**Search among crystals of space group P3m1 that contain selenium for a target effective electron mass**

The aim was to find which of 9 crystals of space group P3m1 that contain selenium had an effective electron mass of 0.082 mₑ, within 0.010 mₑ. The effective electron mass was calculated for one candidate at a time with LDA in SIESTA. Each candidate's minimum direct gap, known from previous calculations, is shown in the table below.

```
candidate	minimum direct gap (eV)
Mg2Cd2TeSe3	1.0
CdPbSeS	1.6
Zn5Hg3SeS7	0.3
Cd6SeS5	0.8
MgPbSeS	1.6
Zn2TeSe	0.5
Mo2TeSe3	1.1
HgPbSeS	0.7
ZnPbSeS	1.3
```

Earlier results for crystals of space group P3m1 that contain selenium showed that those with a larger minimum direct gap mostly had a larger effective electron mass. This guided the choice of candidates.

ZnPbSeS came first and gave an effective electron mass of 0.349 mₑ. This was too high, so a crystal with a smaller minimum direct gap came next: Zn2TeSe, whose minimum direct gap was 0.5 eV. It gave 0.084 mₑ. The crystal sought had been found, after two runs.